Finding which of the single layers reach a wanted electron affinity

An electron affinity of 3.95 eV, within 0.20 eV, is the target. The 14 candidates are single layers, and each is calculated individually with LAK in VASP. Before these calculations, all structures were relaxed with rev-vdW-DF2. Earlier calculations provide the band gap of the candidates. The following table summarises them.

| candidate | band gap (eV) |
|---|---|
| BN | 5.062 |
| WSe2 | 1.816 |
| ZnPtO2 | 1.190 |
| ScHO2 | 4.610 |
| PbC2O4 | 3.507 |
| CrCl3 | 2.835 |
| PbHClO | 4.066 |
| GeSe | 1.373 |
| PtSn3Se8 | 1.375 |
| MoTe2 | 1.265 |
| PdSeO3 | 1.512 |
| CdPSe3 | 2.159 |
| PbO | 2.935 |
| ZrSe2 | 0.911 |

Earlier results for single layers point to a relation between band gap and electron affinity. A larger band gap mostly comes with a smaller electron affinity. The search is guided by this relation. The search starts with PbO, which gives 1.78 eV. Since the result is too low, ZrSe2 is chosen next for its smaller band gap of 0.911 eV. It yields 5.05 eV. Line through the last two results: band gap ≈ 1.592 eV. Nearest candidate left is PdSeO3 at 1.512 eV. It gives 3.99 eV. The target was 3.95 eV, and this result lies within the tolerance. This crystal is therefore the one that was sought.